The minimum direct gap of 9 crystals that contain indium is calculated one by one with vdW-DF (SIESTA) until one reaches 0.816 eV within 0.020 eV. Before the runs, all structures had been relaxed with PBE+D3(BJ). Known mean atomic mass for all candidates:

| candidate | mean atomic mass (u) |
|---|---|
| In2SeS (P-3m1) | 85.2 |
| GaInS2 (R3m) | 62.2 |
| Ga3InSe3S (P3m1) | 74.1 |
| GaInTe2 (P-6m2) | 109.9 |
| InB7N8 (Imm2) | 18.9 |
| AlInO3 (R3m) | 38.0 |
| In4Te2SeS (Pm) | 103.2 |
| Ga2In2Se3S (P3m1) | 79.8 |
| Ga3InTe2Se2 (P3m1) | 92.1 |

The choice of candidates relies on earlier results for crystals that contain indium, in which a higher mean atomic mass has mostly come with a smaller minimum direct gap.

First candidate: Ga2In2Se3S. Minimum direct gap: 0.662 eV.

To bring the result up, Ga3InSe3S is calculated next, with a lower mean atomic mass of 74.1 u. It gives 0.823 eV.

Accepted as the crystal looked for. Total: two runs.